For Mg5ZnO6 (Cmmm), we search for the biaxial strain in the (001) plane that gives a static permittivity of 11.40, within 0.05, using PBEsol as implemented in VASP 6.6.1. We compute this quantity only at -1, -0.5, 0, +0.5 and +1 %.

A first calculation at 0 % gives 11.72.

A second run at −0.5 % gives 11.50. It is needed because the first value is too high and one run does not show which way to move.

Moving further, to −1 %, gives 11.37, as the previous step went the right way but stopped short of the target.

With this value inside the tolerance around the target of 11.40, the search concludes.